Tuning the mean nearest-neighbour distance of VO2 (P4_2/mnm) through the pressure

Using the unnamed code with HSE12s, we search for the pressure at which the mean nearest-neighbour distance of VO2 (P4_2/mnm) comes to 1.8928 Å within 0.0008 Å. Runs can be carried out at 0, 2.5, 5 and 10 GPa but not in between or beyond these settings.

Our first run is at 10 GPa and gives 1.8818 Å. So far the value is too low. Since pressure usually brings the atoms closer together, the next run moves to the side that this points to, with 5 GPa, and gives 1.8892 Å. From a linear estimate based on the last two runs, the target lies at about 2.6 GPa. Running at 2.5 GPa, the nearest available setting, yields 1.8930 Å. Since this lies within the tolerance, no further runs are needed.